Which strain along [111] under uniaxial stress gives MgCr2O4 (spinel) a mean nearest-neighbour distance of 1.971 Å within 0.001 Å? Runs with PBEsol in VASP answer this. Calculations can be run at -2.4, -1.6, -0.8 and 0 % and at no other settings.

At 0 %: 1.979 Å.

As stretching a crystal usually moves its atoms apart, a value that is too high points to −0.8 %. That run gives 1.975 Å.

A straight line through the last two runs reaches the target at about −1.60 %. The nearest available setting, −1.6 %, gives 1.972 Å.

That matches 1.971 Å within tolerance, and the search stops here, after three runs.